# Finding the biaxial strain in the (001) plane that gives ZrSiO4 (I4_1/amd) a target maximum zone-centre phonon frequency without LO shift

Target: a maximum zone-centre phonon frequency without LO shift of 1006 cm⁻¹ ± 2 cm⁻¹ for ZrSiO4 (I4_1/amd). The setting varied is biaxial strain in the (001) plane, and each run is an r2SCAN calculation in the unnamed plane-wave code. The available settings are limited to -1, 0, +1 and +2 %.

The search begins at 0 %, which yields 1012 cm⁻¹. Being too high, the first result leaves the direction open. A second run at +2 % returns 991 cm⁻¹. A straight line through the last two runs reaches the target at about +0.6 %. The nearest available setting is +1 %, which gives 1001 cm⁻¹. The settings 0 % and +1 % are adjacent, and their results bracket 1006 cm⁻¹. Neither is close enough, so no setting is accepted. The nearest result is 1001 cm⁻¹, from +1 %, and a straight line between the two points crosses the target at about +0.5 %.

Below is a complete list of the runs described in this section, in chronological order.

| strain (%) | max. phonon at Γ, no LO shift (cm⁻¹) |
|---|---|
| 0 | 1012 |
| 2 | 991 |
| 1 | 1001 |